For Fe3Ni2Pd (C2/m), I want to know at which biaxial strain in the (001) plane the maximum atomic spin moment equals 2.688 μB to within 0.005 μB. I run VASP 6.6.1 with PBEsol at a series of settings to find out. I can only run calculations at the following settings: -2, -1, 0, +1 and +2 %.

I started at −2 %, which gives 2.672 μB. First run: extreme setting, value too low. Remaining settings lie on one side. Run at −1 % gives 2.691 μB. With that, the target of 2.688 μB is met within the tolerance, after two runs in total. To reach exactly 2.688 μB, the interpolated setting would be about −1.16 %.